**Which of the crystals of two elements has the desired longitudinal speed of sound?**

To find a longitudinal speed of sound of 5.12 km/s, within 0.20 km/s, among 13 crystals of two elements, I ran PET-OMat-S calculations in UPET for one candidate after another. Listed here is the mean nearest-neighbour distance of each candidate, as obtained in earlier calculations.

```
candidate,mean nearest-neighbour distance (Å)
Ta2W3 (C2/m),2.776
YB2 (P6/mmm),2.170
GaN (wurtzite),1.967
TaW5 (Cmmm),2.753
ZrAg5 (F-43m),2.867
SrPd2 (cubic Laves),2.967
PdIr4 (C2/m),2.704
Co5Ni4 (I4/mmm),2.461
Co7W (Fm-3m),2.520
GaAs (wurtzite),2.489
SnSe (rock salt),3.028
BaLi2 (P6/mmm),3.335
Mg3Bi (Cu3Au type),3.272
```

For crystals of two elements, previous results indicate that the mean nearest-neighbour distance and the longitudinal speed of sound tend to move in opposite directions: where the mean nearest-neighbour distance is larger, the longitudinal speed of sound is mostly lower. This informs the order of candidates.

1. Starting with Co7W, the result is 5.46 km/s.
2. The value is too high. Moving to a larger mean nearest-neighbour distance, the next candidate was TaW5, with 2.753 Å, and it gave 4.85 km/s.
3. Draw a straight line through the last two points. It reaches the target at a mean nearest-neighbour distance of roughly 2.650 Å. PdIr4, at 2.704 Å, is the closest match left. It gives 5.00 km/s.

This crystal is accordingly the one that was being looked for, and no further candidates need to be examined.